Screening crystals that contain lead for a target minimum direct gap

We screen 13 crystals that contain lead for a minimum direct gap of 0.96 eV, within 0.08 eV, calculating one candidate after another with LDA (VWN) in FLEUR MaX-R8.1. The underlying structures come from a prior relaxation with rev-vdW-DF2. Known values of the mean atomic mass for the candidates:

```
candidate	mean atomic mass (u)
PbS (Cmcm)	120
SnPbBr4 (C2/m)	108
MgCdPb2O4 (P4mm)	77
SnPbBr4 (R-3m)	108
Pb4TeSeS2 (Pm)	137
SnPbO2 (Pma2)	89
SnPbCl4 (R-3m)	78
SnPbO2 (P4mm)	89
Pb2SeS (Amm2)	131
SnPbSeS (P3m1)	109
MgPbO2 (P4mm)	66
PbIBr (R3m)	138
Pb4SeS3 (P4/mmm)	125
```

For crystals that contain lead, earlier results show that a higher mean atomic mass mostly goes with a smaller minimum direct gap, and the choice of candidates follows this. First, Pb2SeS is calculated: 0.79 eV. Since the value falls short of the target, PbS follows, with a lower mean atomic mass (120 u) and a result of 0.96 eV. With the target of 0.96 eV met within tolerance, this crystal ends the search. In total, two runs were made.